Density of LaN (rock salt) as a function of share of N replaced by P

This entry determines the share of N replaced by P at which LaN (rock salt) attains a density of 5.1 g/cm³, within a tolerance of 0.1 g/cm³. The calculations use PBE and were run in VASP. The available settings are restricted to 0, 25, 50, 75 and 100 %, and no intermediate values can be computed.

At 25 %, the starting point, the result is 6.2 g/cm³.

The value exceeds the target. One run alone does not indicate the direction of change, so a further run follows at 50 %, giving 5.7 g/cm³.

On a linear estimate from the preceding two runs, the target should be met near 80 %. The next run is at 75 %, the nearest setting available, and gives 5.3 g/cm³.

The previous step was in the correct direction but insufficient. Continuing to 100 % gives 5.1 g/cm³.

The result is thus close enough to the target, and the search is complete after four runs.